Searching crystals that contain tantalum for a wanted shortest interatomic distance

The task is to find which of 16 crystals that contain tantalum has a shortest interatomic distance of 2.731 Å, within 0.030 Å. For this, the shortest interatomic distance of one candidate after another is calculated with PBEsol, using the unnamed plane-wave code. The following table lists the mean atomic mass of each candidate, which is already known.

| candidate | structure | mean atomic mass (u) |
|---|---|---|
| TaAs | I4_1md | 128 |
| TaN | Pm-3m | 97 |
| KTaO3 | cubic perovskite | 54 |
| Ta2GaC | P6_3/mmc | 111 |
| TaRu | P4/mmm | 141 |
| Ba2TaBiO6 | C2/m | 76 |
| TaAgO3 | R-3c | 67 |
| TaC | rock salt | 96 |
| LiTaO3 | R3c | 47 |
| TaAs2 | C2/m | 110 |
| Ta3O7F | Cmmm | 61 |
| TaTlO3 | cubic perovskite | 87 |
| Ta4N5 | I4/m | 88 |
| TaSe2 | rutile | 113 |
| TaCo3 | Cu3Au type | 89 |
| Ta2O5 | Pmmm | 63 |

For crystals that contain tantalum, the mean atomic mass and the shortest interatomic distance have mostly risen together in earlier results: a higher mean atomic mass went with a larger shortest interatomic distance. The next candidate is chosen on this basis.

1. The calculation is first made for Ta3O7F, giving 1.923 Å.
2. A higher mean atomic mass should bring the value up, so TaRu is chosen, with 141 u. Its result is 2.728 Å.

The crystal that was sought has thus been found.